The question is which of 10 crystals of space group F-43m has a maximum atomic spin moment of 3.2 μB, within 0.1 μB. I answer it by calculating the candidates one after another with PBE in FLEUR.

Before choosing, I collected the density of states near the Fermi level of each candidate from earlier calculations, as shown in the following table.

```
candidate	DOS within 0.2 eV of the Fermi level (states/eV per atom)
AlCoAgIr	1.09
MnAlNiSn	0.68
AlCoCuIr	1.05
TaNbCo4	1.54
PrYAl4	2.78
MnGaNiSn	0.48
GdCdHgPt	0.60
CoCuAgSn	0.72
MnInNiSn	0.46
MnAlCoSn	0.63
```

To choose the next candidate, I relied on earlier results for crystals of space group F-43m: in these, a higher density of states near the Fermi level mostly comes with a smaller maximum atomic spin moment.

I started with MnInNiSn. Its maximum atomic spin moment comes out as 3.7 μB. Above target, so the next candidate is GdCdHgPt, with a higher density of states near the Fermi level of 0.60 states/eV per atom. It gives 7.0 μB. For GdCdHgPt the value moved the wrong way, contrary to what the rule of thumb suggests. So the density of states near the Fermi level does not decide everything, and I carry on. Since the result is too high, I moved to TaNbCo4, whose density of states near the Fermi level is higher at 1.54 states/eV per atom. The result is 0.2 μB. A straight line through the last two results puts the target at a density of states near the Fermi level of about 1.13 states/eV per atom. Of the remaining candidates, AlCoAgIr comes nearest (1.09 states/eV per atom), and it gives 1.3 μB. Since the result is too low, I moved to MnAlCoSn, whose density of states near the Fermi level is lower at 0.63 states/eV per atom. The result is 3.2 μB. I therefore ended the search here, since this is the crystal I set out to find.